The task is to find, among 14 crystals of space group P3m1, a crystal whose band gap is 0.57 eV, within 0.07 eV. Each candidate is calculated in turn with RPBE as implemented in SIESTA. Prior to these calculations, the structures were relaxed with PBE.

For all candidates, the mean atomic mass is known in advance, as given in the following table.

| candidate | mean atomic mass (u) |
|---|---|
| SiGe | 50 |
| Zn2Cd2HgSe5 | 95 |
| TaCrCo | 97 |
| TaNbVN3 | 61 |
| Mg2ZnCdS4 | 44 |
| Mg2Cd2HgSe5 | 87 |
| Si5GeC6 | 24 |
| LiGaSeS | 47 |
| InB3N4 | 25 |
| TiTaCo | 96 |
| Al4In2Sb4AsP | 78 |
| Sc3In3B2N8 | 38 |
| CoPd | 83 |
| Ga3InN4 | 48 |

The choice of the next candidate follows a tendency seen in earlier results for crystals of space group P3m1, where a higher mean atomic mass mostly goes with a smaller band gap. The first candidate is LiGaSeS, with a band gap of 1.01 eV. This is too high, so a crystal with a higher mean atomic mass comes next: TaNbVN3, whose mean atomic mass is 61 u. It gives 0.00 eV. A straight line through the last two results puts the target at a mean atomic mass of about 53 u. Of the crystals left, SiGe comes nearest, with 50 u, and gives 0.60 eV. No further crystals need to be examined, since this one meets the target within the tolerance.